## Finding the biaxial strain in the (100) plane that gives CdSO4 (Pmn2_1) the wanted minimum direct gap

Which biaxial strain in the (100) plane gives CdSO4 (Pmn2_1) a minimum direct gap of 3.13 eV, within 0.01 eV? Calculations with PBE in SIESTA 5.4.2 settle this. We pick the answer from 0, +1, +2 and +3 %, because those are the only settings we can run.

The first run, at 0 %, gives 3.17 eV.

Our first run sits at an extreme setting, and its value comes out too high. Only settings on one side remain, so we try +1 % next, which gives 3.13 eV.

That is within the tolerance, so no further runs are needed.